Target: a volume per atom of 30.259 Å³ for LaPb3 (Cu3Au type), to within 0.030 Å³. Variable: biaxial strain in the (001) plane. Calculations: r2SCAN, VASP. Calculations are available only at -2, -1, 0, +1 and +2 %.

The first run, at 0 %, gives 30.320 Å³. It is known that stretching a crystal usually gives it more volume. As the value so far is too high, the search continued with -2 %. The result was 29.963 Å³. With the target between the values at -2 % and 0 %, the next setting is -1 %, giving 30.168 Å³. Between the adjacent settings -1 % and 0 % the result passes the target 30.259 Å³, but neither value is within the tolerance. The nearest result belongs to 0 % and is 30.320 Å³. Interpolating linearly, the target would be reached at about -0.4 %.